Picking out a crystal of wanted formation energy from crystals that contain bismuth

We search 14 crystals that contain bismuth for one with a formation energy of -1.42 eV/atom, within 0.09 eV/atom, computing candidates one by one with PBEsol in VASP. The table below lists the volume per atom for each candidate, as known from earlier calculations.

```
candidate             volume per atom (Å³)
Na2NdBiSb (P4/nmm)                  29.191
BaBiClO2 (Cmcm)                     21.344
MgBi (NiAs type)                    27.527
HgSnBi2 (R3m)                       37.658
AgBiTeCl2 (Cmcm)                    27.766
TiFeBi2O6 (R-3)                     12.090
Sr2CaBi2 (P-3m1)                    37.497
Li2BiSbO6 (P4/m)                    12.064
NbPb2BiO6 (P4/mmm)                  14.979
Ca2TaBiO6 (P4/mmm)                  14.820
BaBi3 (Cu3Au type)                  32.353
ScAlGaBiO6 (R3)                     10.853
InCu2Pd2SnBi2 (P3m1)                20.215
Al4BiSb3 (Cm)                       29.938
```

Earlier results for crystals that contain bismuth show that those with a larger volume per atom mostly have a higher formation energy. This guides the choice of candidates.

We start with InCu2Pd2SnBi2, which gives -0.19 eV/atom. With the result too high, we turn to Li2BiSbO6, which has a smaller volume per atom (12.064 Å³). Result: -1.36 eV/atom. The search is therefore over: this crystal meets -1.42 eV/atom.